Data on Zr2Pb2N3F3 (Pmmm): density versus pressure

This section follows a search for the pressure that brings the density of Zr2Pb2N3F3 (Pmmm) to 8.26 g/cm³, with a tolerance of 0.04 g/cm³, based on PBEsol runs in SIESTA 5.4.2. Runs are available at 0, 5, 10 and 15 GPa and at no other settings, which means the setting in question can only be one of these.

The initial run is made at 0 GPa and gives 7.74 g/cm³. It is known that pressure raises the density. With the current value too low, this pointed the search toward 5 GPa, and the run there gave 8.02 g/cm³. From a straight line through the last two runs, the target should be reached at about 9.3 GPa. The next run is therefore made at 10 GPa, the nearest setting available, and gives 8.28 g/cm³. This lies within the tolerance, so the search ends here after three runs.